Which biaxial strain in the (010) plane gives Zr3HfN4 (Cmmm) a density of 8.89 g/cm³, within 0.02 g/cm³? Runs with PET-OMat-S in UPET are carried out until this is settled. Runs are available at -1.6, -0.8, 0, +0.8 and +1.6 % and at no other settings.

Starting at 0 %, the value comes out as 8.78 g/cm³. The value obtained so far is too low. Since stretching a crystal usually lowers its density, the next run uses −0.8 %, which gives 8.89 g/cm³. The result falls within the tolerance, and the search stops after two runs.